# Locating the strain along [0001] under uniaxial stress at which Ga3AlN4 (P3m1) reaches a target density

We search for the strain along [0001] under uniaxial stress at which the density of Ga3AlN4 (P3m1) reaches 5.48 g/cm³ within 0.01 g/cm³, using PBEsol calculations in VASP. The available settings are limited to -1.6, -0.8, 0, +0.8 and +1.6 %.

At 0 %, the first calculation yields 5.44 g/cm³.
So far the result is too low. From physics, stretching a crystal usually lowers its density. This points to -0.8 %, and the run gives 5.47 g/cm³.
This satisfies the tolerance, and the search concludes.